Setting the mean nearest-neighbour distance of YSn3 (Cu3Au type) by varying the strain along [111] under uniaxial stress

Calculations with PBEsol in the unnamed plane-wave code are used to find the strain along [111] under uniaxial stress at which the mean nearest-neighbour distance of YSn3 (Cu3Au type) equals 3.2633 Å within 0.0030 Å. Only the settings -3.6, -2.4, -1.2 and 0 % are available for calculation, and no values in between can be run.

At 0 %, the first calculation gives 3.2847 Å.

It is known that stretching a crystal usually moves its atoms apart. Because the current value is too high, the next run used −1.2 % and obtained 3.2626 Å.

Since the result is within the tolerance, the search ends.